## Selection of crystals of three elements by maximum atomic spin moment

Starting from 10 crystals of three elements, candidates were calculated one by one with MS2 in GPAW to find one with a maximum atomic spin moment of 0.96 μB, within 0.04 μB. Before these calculations, all structures were relaxed with PBE+D3(BJ). The table below lists the density of states near the Fermi level of the candidates, taken from earlier calculations.

| candidate | DOS within 0.2 eV of the Fermi level (states/eV per atom) |
|---|---|
| MoAsF (P-6m2) | 0.6 |
| MoSbF (P-6m2) | 0.7 |
| ReWSe4 (P-6m2) | 0.6 |
| NbVS4 (P-6m2) | 0.4 |
| VMoS4 (P-6m2) | 0.1 |
| TaVTe4 (P2/m) | 0.4 |
| ReTeSe (P-6m2) | 0.9 |
| VAsBr (P3m1) | 0.4 |
| MoPF (P-6m2) | 0.6 |
| VAsCl (P3m1) | 0.5 |

For crystals of three elements, earlier results indicated that the maximum atomic spin moment is mostly smaller where the density of states near the Fermi level is higher. This was used to pick candidates.

VAsBr was taken as the first candidate. Its maximum atomic spin moment was 1.04 μB. The value exceeded the target, so the search moved to a higher density of states near the Fermi level, taking VAsCl (0.5 states/eV per atom). It gave 0.96 μB. With this, the crystal matching 0.96 μB had been found, after two runs.